Looking through crystals that contain nickel for a given density

This entry searches 13 crystals that contain nickel for one with a density of 9.0 g/cm³, allowing 0.1 g/cm³. I calculate candidates in turn with mBEEF, using VASP.

The mean atomic mass of each candidate is already known and is listed below.

```
candidate,structure,mean atomic mass (u)
Al3NiRh2,P4/mmm,57.6
HfTi2NiSi4,Pm,55.7
Ta4NiPt,I422,162.9
AlNi4Ge3,Im-3m,60.0
Sr2NiPtO6,P-3m1,52.5
VNi2,Immm,56.1
VCrNi8,P4/m,57.2
InNi4Ge3,Im-3m,70.9
Al4Ni3Rh,P4/mmm,48.4
NiO,R-3m,37.3
Ni2Mo,Immm,71.1
Ba2NiPtO6,P3m1,62.4
TiNi4Ge3,Im-3m,62.6
```

Earlier results for crystals that contain nickel show that those with a higher mean atomic mass mostly have a higher density. This guides the choice of the next candidate.

VNi2 is calculated first and gives 8.4 g/cm³.

The value falls short, so I move to TiNi4Ge3, where the mean atomic mass is higher (62.6 u). It gives 8.4 g/cm³.

Below target. The next choice is InNi4Ge3, with a higher mean atomic mass of 70.9 u, giving 9.0 g/cm³.

With this, the crystal that meets the target of 9.0 g/cm³ is found, and the search ends.